Crystals of space group Pmn2_1 with a chosen density of states near the Fermi level

The aim is to find, among 14 crystals of space group Pmn2_1, a crystal whose density of states near the Fermi level is 0.46 states/eV per atom, to within 0.01 states/eV per atom. Candidates are calculated one after the other using PBEsol in SIESTA. From earlier calculations, the candidates have the following values of volume per atom.

```
candidate	volume per atom (Å³)
Pt2SiSn	17.182
NiPdSn2	17.915
CrCS	10.820
CuAg2Sn	16.956
CoNiSi2	11.675
TiSiSnC	15.376
PdPtSn2	19.320
TaSiSnC	15.488
TiMoN	11.848
NiPtSi2	13.508
SiSnPbC	20.249
SnGeSiC	17.132
ZrSiSnC	16.852
Ga2AsN	16.511
```

As a guide, earlier results show that crystals of space group Pmn2_1 with a larger volume per atom mostly have a lower density of states near the Fermi level. First up is PdPtSn2, with a result of 0.25 states/eV per atom. The value falls short, so the search turns to TaSiSnC, whose volume per atom is smaller at 15.488 Å³. Its result is 0.46 states/eV per atom. That matches 0.46 states/eV per atom within the tolerance, so this crystal is the one sought, found after two runs.